## Search over biaxial strain in the (001) plane for a target density in Na2Sb2TeSe3 (Pm)

The question is at which biaxial strain in the (001) plane the density of Na2Sb2TeSe3 (Pm) reaches 5.215 g/cm³, within 0.009 g/cm³. Calculations with PBEsol in GPAW 26.7.0 answer it. Runs are available only at -3, -2, -1 and 0 %.

The first setting is 0 %. It gives 5.098 g/cm³. The last result was too low. The next setting was chosen on the side indicated by a known effect. That effect is that stretching a crystal usually lowers its density. With -1 %, the value is 5.154 g/cm³. A straight line through the last two results meets the target near -2.1 %. The run at -2 % gives 5.210 g/cm³. The target of 5.215 g/cm³ is reached within the tolerance. The search ends here after three runs.